### The biaxial strain in the (001) plane at which Hg5Te3Se2 (R3m) reaches a target density

This section looks at the density of Hg5Te3Se2 (R3m). We look for the biaxial strain in the (001) plane where it equals 7.337 g/cm³, within 0.020 g/cm³. All runs use PBE in the unnamed plane-wave code. The runs are limited to 0, +1, +2 and +3 %.

We start at 0 %. The result is 7.468 g/cm³. The result was too high, so the setting had to change. From physics, stretching a crystal usually lowers its density. This points to +2 %, which gave 7.282 g/cm³. We draw a straight line through the last two results. It meets the target at about +1.4 %. So we run at +1 %, the closest available setting, and get 7.375 g/cm³. +1 % and +2 % are neighbouring settings. Their results enclose the target of 7.337 g/cm³. Still, both miss the tolerance. The nearer result is for +1 %, at 7.375 g/cm³. A straight line between them meets the target at about +1.4 %.

The next table shows every run in the order it was done.

| strain (%) | density (g/cm³) |
|---|---|
| 0 | 7.468 |
| 2 | 7.282 |
| 1 | 7.375 |